Which of 11 crystals of three elements has a maximum zone-centre phonon frequency without LO shift of 282.92 cm⁻¹, within 20.00 cm⁻¹? The maximum zone-centre phonon frequency without LO shift is calculated with SevenNet-0+D3(BJ) in SevenNet, one candidate at a time. The table below lists the volume per atom of each candidate, taken from earlier calculations.

```
candidate     structure  volume per atom (Å³)
Ga5In2N7          I-4m2                 12.62
GaSBr              Pmmn                 23.47
Sb4Te3S3           C2/m                 28.24
Sn3Se2S4           C2/m                 23.65
GaIn3Se4             Cm                 28.55
Rb2K3Cl5           C2/m                 28.20
ZrPdGe     half-Heusler                 18.97
In2BiAs           P-4m2                 33.24
ScIn3O6           P-3m1                 13.43
Al3As2P           I-4m2                 21.87
Sc4AlN5            C2/m                 10.61
```

Earlier data on crystals of three elements show a tendency that helps here. Those with a larger volume per atom mostly have a lower maximum zone-centre phonon frequency without LO shift, and the next candidate is chosen accordingly. We begin with Sb4Te3S3. Its maximum zone-centre phonon frequency without LO shift comes out as 223.96 cm⁻¹. The value is too low. A smaller volume per atom should help, so Rb2K3Cl5 (28.20 Å³) is next. Its result is 150.81 cm⁻¹. With Rb2K3Cl5 the value moved away from the target. The volume per atom is a useful guide but not a complete one, so we continue. Since the result lies below the target, we turn to a crystal with a smaller volume per atom. This is GaSBr, at 23.47 Å³, and it gives 279.29 cm⁻¹. This is close enough to 282.92 cm⁻¹, so this crystal is the answer to the search.